Here 13 crystals that contain selenium are checked one at a time for a minimum direct gap of 1.50 eV, to within 0.09 eV, using HSE06@PBE in GPAW. The structures come from an earlier relaxation with PBE. The mean atomic mass of every candidate is already known and listed below.

| candidate | structure | mean atomic mass (u) |
|---|---|---|
| Zn3Pb3TeSe3S2 | P31m | 103.9 |
| ZnIn2Se4 | I-4 | 87.3 |
| AlInHgSe2S2 | C2 | 80.6 |
| Ga2HgSe4 | I-4 | 93.7 |
| Mg3B2Se6 | Pnnm | 51.7 |
| CaAl4PbSe8 | P422 | 70.5 |
| MgHg3SeS3 | Pm | 100.2 |
| Ba3Se2S | P-6m2 | 100.3 |
| Zn3Te2Se | P3m1 | 88.4 |
| MgZnSeS | Pmm2 | 50.2 |
| Ge4Se5S3 | C2 | 65.1 |
| GaAuGeSe4 | I-4 | 93.6 |
| Te5Se | C2 | 119.5 |

In earlier results for crystals that contain selenium, the minimum direct gap was mostly smaller where the mean atomic mass was higher. This helps decide which candidate to try.

The first candidate is MgHg3SeS3. Its minimum direct gap comes out at 0.82 eV.

The last result sits below the target. Next comes ZnIn2Se4, with its lower mean atomic mass of 87.3 u, and it gives 1.70 eV.

By a linear estimate, the target needs a mean atomic mass of about 90.2 u. Among the remaining crystals, Zn3Te2Se is closest at 88.4 u. Its result is 1.32 eV.

The window for the mean atomic mass is 87.3 u to 88.4 u, based on the results so far and the rule guiding the search. Checked against the untried candidates, it comes up empty. The nearest value we found was 1.32 eV, for Zn3Te2Se. The search ends without a match.